From a set of 14 crystals that contain arsenic, a crystal with a shear modulus of 31.18 GPa is sought, with a tolerance of 1.00 GPa. The shear modulus is computed for one candidate at a time using PBEsol in VASP.

For all candidates, the mean nearest-neighbour distance has already been calculated. The values are collected below.

```
candidate           mean nearest-neighbour distance (Å)
KNa2As (Heusler)                                  3.173
NaMnAs (P4/nmm)                                   2.664
ZnAlGaSiAs4 (I-4)                                 2.401
Al4As3P (R3m)                                     2.423
NaSr2AsI2 (P-6m2)                                 3.170
GaB3As4 (P-43m)                                   2.150
RbGe2AsBr2 (P-6m2)                                2.956
SrAsH (R3m)                                       1.954
Al2InAs3 (Imm2)                                   2.482
BaNi2AsP (I4mm)                                   2.472
La4Sb3As (Pm-3m)                                  3.186
AlInAs2 (P3m1)                                    2.511
Al3In2As3P2 (R3m)                                 2.439
Li3As (P6_3/mmc)                                  2.528
```

Earlier results for crystals that contain arsenic show that those with a larger mean nearest-neighbour distance mostly have a lower shear modulus. This relation is used to guide the choice of candidates.

The first calculation is carried out for Al3In2As3P2 and yields a shear modulus of 35.49 GPa.

As the result is too high, a candidate with a larger mean nearest-neighbour distance is taken next. For Li3As (2.528 Å), the calculation gives 31.64 GPa.

The value agrees with the target of 31.18 GPa within the tolerance, so this crystal is the one being looked for.